# Tuning the strain normal to the plane of C (Ia-3) by biaxial strain in the (110) plane

To determine the biaxial strain in the (110) plane that gives C (Ia-3) a strain normal to the plane of 0.35 % (within 0.07 %), I performed calculations with Tersoff in LAMMPS. Calculations are available only at the following settings: -2.4, -1.2, +1.2 and +2.4 %.

At -2.4 %, the starting point, the result is 0.77 %. The search has so far produced a value that is too high. As a crystal that is stretched in a plane usually gets thinner across it, the setting to try next is -1.2 %. Its result is 0.37 %. This meets the target of 0.35 % within the tolerance, which concludes the search.